The task is to find, among 12 silver-doped crystals, a crystal with a change in volume per atom of -1.1 % give or take 0.1 %. We work through the candidates one by one, using MACE-MPA-0 in MACE.

Here are the values of distance to the site's neighbours for the candidates, known from earlier calculations.

```
candidate,crystal structure,defect,mean distance to neighbours (Å)
Mg2PN3,Cmc2_1,"Ag-doped, cell of 48 atoms",2.30
Cu5Au2Pd,P4/mmm,"Ag-doped, cell of 32 atoms",2.72
In,bcc,"Ag-doped, cell of 32 atoms",3.11
MgZnO2,P3m1,"Ag-doped, cell of 36 atoms",2.26
Re2C,P6_3/mmc,"Ag-doped, cell of 24 atoms",2.33
CaMgNi4,F-43m,"Ag-doped, cell of 24 atoms",2.94
MgMnTe2,P-4m2,"Ag-doped, cell of 32 atoms",2.82
CaZnO2,P3m1,"Ag-doped, cell of 48 atoms",2.37
SrAuSi3,I4mm,"Ag-doped, cell of 25 atoms",2.57
Zr2Pt2SiGe,R3m,"Ag-doped, cell of 24 atoms",2.69
ScVO4,I4_1/a,"Ag-doped, cell of 24 atoms",2.05
CdGeAs2,I-42d,"Ag-doped, cell of 40 atoms",2.59
```

Among silver-doped crystals, a larger distance to the site's neighbours usually goes with a smaller change in volume per atom, according to earlier results. This helps us decide which candidate to try next.

Our first calculation is for Ag-doped MgMnTe2, with a result of 0.0 %. Too high. The next candidate should have a larger distance to the site's neighbours, so we pick Ag-doped In, with 3.11 Å, and get -1.1 %. This crystal matches the target of -1.1 %, so the search ends after two runs.